The question for AlGa2As3 (I-4m2) is which strain along [100] under uniaxial stress puts its band gap at 1.25 eV, allowing 0.01 eV either way. We find out with r2SCAN calculations in VASP. The settings available for the runs were 0, +0.75, +1.5 and +2.25 %, and no others.

Starting with +0.75 %, we get 1.31 eV. The value is above the target. With only one run we cannot tell which direction helps, so we try +2.25 % as well, which gives 1.18 eV. Drawing a straight line through the last two results, we expect the target at about +1.44 %. The nearest setting we can use is +1.5 %. It gives 1.25 eV. The result is within the tolerance, so the search is complete after three runs in total.